At which strain along [001] under uniaxial stress does the volume per atom of ScInN2 (Pmn2_1) come to 15.477 Å³, within 0.004 Å³? Calculations with MACE-MPA-0 in MACE answer this. Only the settings 0, +0.8, +1.6 and +2.4 % can be used for the calculations.

The search begins at 0 %. The result is 15.421 Å³. With the result too low, the choice of the next setting follows from the fact that stretching a crystal usually gives it more volume. Running +1.6 % gives 15.476 Å³. This is within the tolerance, so the search ends here after two runs.